Finding the pressure that gives Ga4BiAs3 (Pmm2) a target change in volume per atom

The aim was a change in volume per atom of -5.69 % for Ga4BiAs3 (Pmm2), to within 0.30 %, by adjusting the pressure. The calculations used PBEsol in VASP. Runs are possible at 2, 4, 6 and 8 GPa and at no other settings.

At 6 GPa, the calculation gives -7.91 %.

This falls short of the target. To find out which direction raises it, a second run at 4 GPa was made, giving -5.65 %.

This meets the target within the tolerance. The search is complete after two runs.

By interpolating the calculated results, the setting for exactly -5.69 % comes out at approximately 4.04 GPa.